We search for the biaxial strain in the (010) plane that brings the density of Li4IrRuO6 (C2) to 6.190 g/cm³, within 0.010 g/cm³, using PBE calculations in VASP 6.6.1. Results can be obtained for 0, +0.8, +1.6 and +2.4 %, but not for intermediate or other settings.

A first run at 0 % gives 6.260 g/cm³. The current value is too high, and stretching a crystal usually lowers its density. The search therefore moves to +1.6 %, which yields 6.125 g/cm³. A straight line through the last two runs reaches the target at about +0.83 %. The nearest available setting, +0.8 %, gives 6.194 g/cm³. With the target of 6.190 g/cm³ met within tolerance, no further run is needed. The search took three runs.